The question is at which strain along [0001] under uniaxial stress the uniaxial stress of TaNbCN (P3m1) reaches -2.7 GPa, within 0.3 GPa. Calculations with PET-MAD-S 1.6 in UPET 0.3.1 answer it. Runs could be performed at -1.5, -0.75, +0.75 and +1.5 % and at no other settings.

At -0.75 %, the first run yields -1.4 GPa.

The result is too high, and because more stretching needs more tensile stress, the search moves to -1.5 %, where the value is -2.6 GPa. This falls within the tolerance, which concludes the search.